The task is to identify which of 12 crystals that contain zinc has a band gap of 1.99 eV within 0.10 eV. Candidates are calculated one after another with MS2, using GPAW 26.7.0. The structures used here were obtained from a previous relaxation with PBE.

The table below summarizes the mean atomic mass of each candidate, which does not need to be calculated.

| candidate | structure | mean atomic mass (u) |
|---|---|---|
| Zn2SeS | P3m1 | 60.45 |
| Mg3Zn2CdTe6 | P3m1 | 90.14 |
| ZnS | rock salt | 48.72 |
| Mg2Zn2AgAu | P-6m2 | 80.70 |
| Zn2GaIn3O8 | R-3m | 48.07 |
| BaZn2B2 | I4/mmm | 57.94 |
| MgZnF4 | P-42_1m | 27.61 |
| MgZnSn2O6 | R3 | 42.31 |
| Zn2Al2GaInO8 | C2/m | 35.52 |
| Zn2Al3GaO8 | R-3m | 29.24 |
| ZnGa2O4 | spinel | 38.40 |
| LiZnN | half-Heusler | 28.78 |

Among crystals that contain zinc, earlier results indicate that the band gap is mostly smaller where the mean atomic mass is higher. This trend was used in selecting candidates. For Zn2SeS, the first candidate, the band gap is calculated to be 1.73 eV. With the result below the target, BaZn2B2 is selected next for its lower mean atomic mass of 57.94 u. This yields 0.00 eV. Contrary to the expected trend, the value for BaZn2B2 lies further from the target. This shows that the mean atomic mass is not the only relevant factor, and further candidates are calculated. With the result below the target, Zn2Al3GaO8 is selected next for its lower mean atomic mass of 29.24 u. This yields 3.52 eV. From a linear estimate, a mean atomic mass of about 41.71 u is expected to give the target. The calculation is therefore performed for MgZnSn2O6 (42.31 u), the closest remaining candidate, giving 2.04 eV. As this value lies within the tolerance of the target, the search among the crystals was concluded with this candidate.